**Determination of the share of B replaced by C at which VWB2 (Amm2) attains a given density of states near the Fermi level**

The density of states near the Fermi level of VWB2 (Amm2) is to be brought to 0.548 states/eV per atom, with a tolerance of 0.007 states/eV per atom, by varying the share of B replaced by C. All values are obtained from r2SCAN calculations in VASP. Calculations can be carried out at the following settings only: 0, 25, 50, 75 and 100 %.

The search is begun at 25 %, where 0.447 states/eV per atom is found. The value falls short of the target, but one run does not show which way to go. A further run at 0 % is made, and 0.406 states/eV per atom is obtained. A straight-line estimate from the last two runs gives approximately 87 %. The nearest possible setting, 75 %, is taken, and a value of 0.474 states/eV per atom results. The change was in the right direction but too small. A run at 100 %, further along, yields 0.550 states/eV per atom. The target of 0.548 states/eV per atom is thus met within the tolerance, and the search is complete after four runs. From interpolation between the runs, the setting for exactly 0.548 states/eV per atom is estimated to be about 99.3 %.